# The ionisation energy of films with (110) faces and the search for a target value

Among 13 films with (110) faces, which one has an ionisation energy of 6.064 eV to within 0.200 eV? We calculate the ionisation energy with PBE0@PBE in GPAW 26.7.0, taking one candidate at a time. The atomic positions and cell shapes had already been relaxed with PBE before the present calculations.

We begin from the band gap of the candidates, taken from earlier calculations and given in the table that follows.

\begin{tabular}{lrrr}
\hline
candidate & crystal structure & film & band gap (eV) \\
\hline
BN(110) & zinc blende & 9.0 Å & 4.473 \\
K3Na2Cl5(110) & – & 11 Å, Na at the surface & 5.977 \\
CdTe(110) & zinc blende & 7.0 Å & 2.829 \\
HfSnS4(110) & I4\_1/a & 6.6 Å & 1.483 \\
ZnTe(110) & zinc blende & 10.9 Å & 3.132 \\
NbBO4(110) & I4\_1/amd & 4.4 Å & 5.174 \\
AlN(110) & zinc blende & 6.2 Å & 4.433 \\
Rb2BrCl(110) & P4/mmm & 5.8 Å & 5.779 \\
CsKSnCl6(110) & F-43m & 7.4 Å & 4.879 \\
LiZnP(110) & half-Heusler & 6.1 Å & 2.245 \\
SiO2(110) & I-4 & 18.8 Å & 6.425 \\
Al3PN2(110) & Cmc2\_1 & 5.0 Å & 3.528 \\
Pb5TeS4(110) & C2/m & 8.2 Å & 2.413 \\
\hline
\end{tabular}

To guide the choice, we rely on earlier results for films with (110) faces: in these, a larger band gap is mostly found together with a higher ionisation energy.

The first candidate is Pb5TeS4(110). Its ionisation energy is 5.425 eV.

Since the value is too low, we choose ZnTe(110), which has a larger band gap of 3.132 eV. The calculation yields 6.101 eV.

Since the result falls within the tolerance, the search ends with this crystal.